### Ga3InN4 (Cm): the biaxial strain in the (100) plane that gives a chosen in-plane stress

At which biaxial strain in the (100) plane does the in-plane stress of Ga3InN4 (Cm) reach 1.851 GPa, within 0.300 GPa? Calculations with PBE in VASP answer this. Calculations can be done at -1, -0.5, +0.5 and +1 % and at no other setting.

A first calculation at -0.5 % yields -1.703 GPa. It is known that more stretching needs more tensile stress. With the current value too low, the search continues at +0.5 %, which yields 1.652 GPa. With this value the target of 1.851 GPa is met, and no further run is needed.